To find the strain along [100] under uniaxial stress that brings the uniaxial stress of FeCoNi2B4 (Pm) to −5.623 GPa within 1.000 GPa, runs with PBEsol in VASP are made at several settings. Runs could be performed at -3, -1.5, +1.5 and +3 % and at no other settings.

At +3 %, the first run yields 9.916 GPa. The value so far was too high. Since more stretching needs more tensile stress, the next run moved to −1.5 %, which gave −5.985 GPa.

Since this is within the tolerance of the target value, the search was complete after two runs. By interpolation, the value would be exactly −5.623 GPa at about −1.40 %.